The uniaxial strain along z at which the pressure of Ir (fcc) reaches −10.4 GPa, within 0.4 GPa, is determined from calculations with r2SCAN in the unnamed code. Runs can be carried out at +0.5, +1, +1.5, +2, +2.5 and +3 % and at no other settings.

At +0.5 %, a value of −1.8 GPa is obtained.
The last value was found to be too high. This points to the side of +1 %, because stretching a crystal lowers the pressure in it, and a value of −3.6 GPa was obtained with that setting.
Assuming a linear dependence between the last two points, the target would be reached at about +2.89 %. At +3 %, the nearest setting available, −10.1 GPa is obtained.
This result meets the target within the tolerance. The search was accordingly concluded, three runs having been made in all.